Calculations with MACE-MPA-0+D3(BJ) in MACE 0.3.16, done for one candidate at a time, are used to find which of 12 crystals of three elements has a density of 4.3 g/cm³, within 0.2 g/cm³.

Already available for all candidates is the mean atomic mass, listed here.

```
candidate                  mean atomic mass (u)
Ca3SnO (Pm-3m)                             51.0
MgZn2O3 (P6_3mc)                           33.8
Bi4Te3S3 (P2/m)                           131.5
Zn5HgS6 (Pm)                               60.0
CaZrO3 (cubic perovskite)                  35.9
MgPbO3 (R3c)                               55.9
HfTiO4 (P-4m2)                             48.4
ZrHfO4 (I-4m2)                             55.6
Al2PN (P3m1)                               24.7
BeHg4Te5 (Imm2)                           144.9
HfTiO4 (C2)                                48.4
Al4GeO8 (C2/m)                             23.7
```

For crystals of three elements, earlier results point to a trend: a higher mean atomic mass mostly comes with a higher density. The choice of candidates follows it.

1. A first calculation, for Zn5HgS6, yields a density of 4.9 g/cm³.
2. For HfTiO4 (P-4m2), chosen for its lower mean atomic mass of 48.4 u after a result that was too high, the calculation gives 7.7 g/cm³.
3. For HfTiO4 (P-4m2), the value moved the wrong way despite the mean atomic mass, which shows that the mean atomic mass does not decide everything. The search continues from here. Since the result is too high, the next candidate has a lower mean atomic mass. Al4GeO8, with 23.7 u, gives 3.9 g/cm³.
4. Linear estimate from the last two results: a mean atomic mass of about 26.3 u. Nearest among those left is Al2PN with 24.7 u. Its result is 2.8 g/cm³.
5. Against the rule of thumb, Al2PN moved the result away from the target. Clearly the mean atomic mass is not the only factor, and the search goes on. For CaZrO3, chosen for its higher mean atomic mass of 35.9 u after a result that was too low, the calculation gives 4.2 g/cm³.

Since the result falls within the tolerance of the target, this crystal is the answer and the search ends.